A target ionisation energy among films with (11-20) faces

This search goes through 9 films with (11-20) faces for an ionisation energy of 5.9 eV, within 0.1 eV. LDA calculations in the unnamed plane-wave code treat one candidate at a time. From earlier calculations, the band gap is known for every candidate:

| candidate | crystal structure | film | band gap (eV) |
|---|---|---|---|
| ScInO3(11-20) | R-3 | 10.7 Å | 2.37 |
| Zn5Be15Te2S18(11-20) | – | 9 Å, Te at the surface | 2.22 |
| BP(11-20) | wurtzite | 9.5 Å | 1.10 |
| Zn2AsBr(11-20) | R3m | 6.1 Å | 1.39 |
| In2SiS(11-20) | R3m | 8.5 Å | 0.33 |
| Zn5Be15Se2S18(11-20) | – | 9 Å, Se at the surface | 2.32 |
| GaAlP2(11-20) | P3m1 | 7.6 Å | 1.75 |
| BN(11-20) | wurtzite | 3.8 Å | 2.04 |
| In3AsP2(11-20) | P3m1 | 8.3 Å | 1.08 |

The choice is guided by earlier results for films with (11-20) faces: where the band gap is larger, the ionisation energy is mostly higher as well.

Zn5Be15Se2S18(11-20) comes first. Its ionisation energy is 6.3 eV.

Too high. Next comes GaAlP2(11-20), with a smaller band gap of 1.75 eV. Result: 5.8 eV.

This crystal meets the target of 5.9 eV, and the search ends after two runs.